Finding a crystal with a chosen density among crystals that contain silicon

Among 9 crystals that contain silicon, we search for one whose density is 4.6 g/cm³ within 0.3 g/cm³. The candidates are calculated one by one with PBE, using GPAW 26.7.0.

The mean atomic mass is known beforehand for all candidates and is given in the following table.

\begin{tabular}{lrr}
\hline
candidate & structure & mean atomic mass (u) \\
\hline
CoNiSiGe & Pm & 55 \\
Ti4Si3Ge & P2/m & 44 \\
CaLi4CdSi2 & R-3m & 30 \\
Si8GeC3 & Cm & 28 \\
CaAlSi & P-6m2 & 32 \\
Si5GeC4 & Cm & 26 \\
YAu2Si2 & I4/mmm & 108 \\
Cu2HgSiSe4 & I-4 & 84 \\
W2Si3Ge & Imma & 87 \\
\hline
\end{tabular}

Among crystals that contain silicon, a higher mean atomic mass mostly goes with a higher density, according to earlier results. This guided which candidate to try next.

Our first candidate, CoNiSiGe, gives a density of 7.1 g/cm³.

Too high, so we move to a lower mean atomic mass. The candidate CaLi4CdSi2 has 30 u and gives 2.8 g/cm³.

The next candidate is chosen with a straight line through the last two results, which meets the target at a mean atomic mass of about 40 u. This is closest to Ti4Si3Ge (44 u), which gives 4.8 g/cm³.

This crystal is the one the search was after. Finding it took three runs in total.